Strain along [0001] under uniaxial stress as a means of setting the density of states near the Fermi level of TiCrC2 (R-3m)

This section determines the strain along [0001] under uniaxial stress at which TiCrC2 (R-3m) attains a density of states near the Fermi level of 0.531 states/eV per atom, within 0.006 states/eV per atom, using PBE calculations carried out in VASP 6.6.1. Calculations are available at -3.6, -2.4, -1.2 and 0 % and at no other settings.

At 0 %, the starting point, the result is 0.518 states/eV per atom. Too low a value from the first run, made at the end of the available range, leaves only one direction open. The next run therefore uses -2.4 % and gives 0.584 states/eV per atom. With the target between the values at -2.4 % and 0 %, the next setting is -1.2 %, lying between these two. The result is 0.547 states/eV per atom. Both -1.2 % and 0 %, adjacent in the list of settings, give results on opposite sides of the target of 0.531 states/eV per atom, and neither is close enough. The nearer is 0 %, with 0.518 states/eV per atom. Interpolating linearly between them gives about -0.5 %.

Each of the runs discussed so far appears in the table that follows, arranged in order of execution.

```
strain (%)	DOS within 0.2 eV of the Fermi level (states/eV per atom)
0	0.518
-2.4	0.584
-1.2	0.547
```